**Search over strain along [11-20] under uniaxial stress for a target band gap of YHSe (P-6m2)**

Calculations with G0W0@PBE in VASP 6.6.1 are used to find the strain along [11-20] under uniaxial stress at which the band gap of YHSe (P-6m2) comes to 2.35 eV, within 0.01 eV. Relaxation of the crystal structures was carried out earlier with PBEsol. Only the settings 0, +0.8, +1.6 and +2.4 % are available for the runs.

A first run was made at 0 %, giving 2.39 eV. The first run was made at an end of the available range, and the value obtained was too high. Only settings on one side therefore remain, and +1.6 % is used next. A value of 2.31 eV is obtained. The linear estimate based on the last two runs is about +0.80 %. Since +0.8 % is the nearest available setting, it was chosen, giving 2.35 eV. This agrees with the target of 2.35 eV within the tolerance. The search is therefore completed, after three runs.